For a set of 9 chlorine-doped crystals, the task is to find one with a maximum gap near the Fermi level of 0.250 eV, within 0.020 eV. Candidates are calculated one by one with rev-vdW-DF2 in Quantum ESPRESSO.

Earlier calculations give the following values of change in volume per atom for the candidates.

| candidate | crystal structure | defect | change in volume (%) |
|---|---|---|---|
| Mo4Se7S | Pm | Cl-doped, cell of 24 atoms | -0.9 |
| BiSBr | Pnma | Cl-doped, cell of 24 atoms | -0.7 |
| WMoTe2SeS | P3m1 | Cl-doped, cell of 24 atoms | -1.2 |
| BiI | C2/m | Cl-doped, cell of 24 atoms | -1.3 |
| GeSb2Te2Se2 | R3m | Cl-doped, cell of 28 atoms | 0.6 |
| Mo2SeS3 | P-6m2 | Cl-doped, cell of 36 atoms | -0.9 |
| PbS | P6_3mc | Cl-doped, cell of 36 atoms | -0.2 |
| GeSb2Te3S | R3m | Cl-doped, cell of 28 atoms | 1.5 |
| WMoTe3S | P3m1 | Cl-doped, cell of 24 atoms | 0.6 |

For chlorine-doped crystals, earlier results show that a larger change in volume per atom mostly goes with a smaller maximum gap near the Fermi level, and the choice of candidates followed this trend.

1. For the first candidate, Cl-doped WMoTe3S, the result is 0.384 eV.
2. This is too high, so a crystal with a larger change in volume per atom is next: Cl-doped GeSb2Te3S, whose change in volume per atom is 1.5 %. It gives 0.238 eV.

The result matches the target of 0.250 eV within the tolerance, so this crystal is the one sought.